# Log: screening crystals that contain indium by density

Target: a density of 5.76 g/cm³, within 0.02 g/cm³, among 8 crystals that contain indium. Calculations are PBEsol+U in Quantum ESPRESSO 7.5, one candidate per run.

Candidates with their mean atomic mass, known in advance:

| candidate | structure | mean atomic mass (u) |
|---|---|---|
| GaIn2Cu3O6 | P-3m1 | 48.83 |
| AlIn2Cu3O6 | P-3m1 | 45.27 |
| InGaZnO4 | R3m | 44.85 |
| InCuSe2 | I-42d | 84.08 |
| InCuSe2 | P6_3/mmc | 84.08 |
| InCuO2 | R-3m | 52.59 |
| InCuO2 | P6_3/mmc | 52.59 |
| ScIn2Cu3O6 | P-3m1 | 46.77 |

For crystals that contain indium, earlier results suggest that when the mean atomic mass is higher, the density is mostly lower. That guides my next pick. For ScIn2Cu3O6, the first candidate, the result is 5.85 g/cm³. That is too high, so next is a crystal with a higher mean atomic mass: GaIn2Cu3O6, at 48.83 u. It gives 6.36 g/cm³. With GaIn2Cu3O6 the result got further from the target, so the mean atomic mass alone does not decide it. To bring the value down I chose InCuSe2 (I-42d), whose mean atomic mass of 84.08 u is higher. Its result is 5.75 g/cm³. Good enough: this crystal meets the target, and it took three runs.